### Searching among crystals of space group P2_13 for a chosen volume per atom

The aim of this search is to find which of 11 crystals of space group P2_13 has a volume per atom of 12.00 Å³, within 0.40 Å³. The volume per atom is calculated with PET-OMat-S in UPET 0.3.1 for one candidate at a time. For all candidates the mean atomic mass is available in advance, as shown below.

```
candidate,mean atomic mass (u)
MnPb,131
NiSi,43
FeSi,42
FeGe,64
BaPtAs,136
RuGe,87
SnSO,56
AlCo,43
CrSi,40
AlIr,110
MgPt,110
```

Among crystals of space group P2_13, earlier results show that those with a higher mean atomic mass mostly also have a larger volume per atom. This trend guided the choice of candidates. For AlIr, the first candidate, the volume per atom is 14.26 Å³. This is too high, so a crystal with a lower mean atomic mass is tried next: RuGe, whose mean atomic mass is 87 u. It gives 14.62 Å³. The result for RuGe moved away from the target, contrary to the rule of thumb, which shows that the mean atomic mass is not the only factor. The search nevertheless continues. Since the result lies above the target, the next candidate should have a lower mean atomic mass. This is FeGe, with 64 u, and its calculation gives 12.67 Å³. A linear estimate from the two most recent results places the target near a mean atomic mass of 56 u. Among the crystals left, SnSO, with 56 u, is closest and yields 16.33 Å³. The calculation for SnSO departs from the expected trend and moves away from the target. This indicates that other factors besides the mean atomic mass play a part. The search continues with the remaining candidates. With the result too high, CrSi is chosen next for its lower mean atomic mass of 40 u. It gives 12.07 Å³. This value meets the target within the tolerance, so this crystal is the one being looked for.